# Reaching a chosen volume per atom in FeCoB (Ima2) by adjusting biaxial strain in the (001) plane

Calculations with PBEsol in VASP 6.6.1 are used to determine the biaxial strain in the (001) plane at which the volume per atom of FeCoB (Ima2) comes to 8.619 Å³, within a tolerance of 0.020 Å³. Runs can be made at -1.6, -0.8, 0, +0.8 and +1.6 %, but not at values in between or beyond these.

We begin at 0 %, where the calculation yields 8.544 Å³. The result up to this point is too low. It is known that stretching a crystal usually gives it more volume, so the setting has to be shifted accordingly, and with +1.6 % the calculation gives 8.706 Å³. A straight line through the last two runs reaches the target at about +0.74 %. The nearest available setting is +0.8 %, and there the result is 8.624 Å³. This lies within the tolerance of the target, so the search ends here.